**Which biaxial strain in the (0001) plane puts the mean nearest-neighbour distance of ScAlGa2O6 (R3) where we want it**

We want the biaxial strain in the (0001) plane at which ScAlGa2O6 (R3) has a mean nearest-neighbour distance of 1.8953 Å, give or take 0.0010 Å. The runs below use PBEsol in Quantum ESPRESSO. The choice is limited to -3, -2, -1 and 0 %, so any answer has to be one of those.

The first run, at 0 %, gives 1.9242 Å. The value so far is too high. Since stretching a crystal usually moves its atoms apart, the next setting to try is −1 %, and that gives 1.9143 Å. Drawing a straight line through the last two points puts the target near −2.9 %. The closest setting I can use is −3 %, and it gives 1.8959 Å. That is within the tolerance, so the search stops here.